Which share of O replaced by Ge gives SnO2 (rutile) a distance to the site's neighbours of 2.535 Å, allowing 0.006 Å? The answer comes from calculations with PET-OMAD-S, run in UPET. Runs can only be done at 0, 6.25, 12.5 and 25 %. Nothing in between is available.

We start at 0 % and obtain 2.069 Å.

Run 1 was at an end of the available range. The value was too low. The search continues on the one remaining side. Setting 12.5 % gives 2.521 Å.

The target is still ahead in the same direction. At 25 %, the result is 2.535 Å.

The target of 2.535 Å is met within the tolerance, and the search finishes after three runs.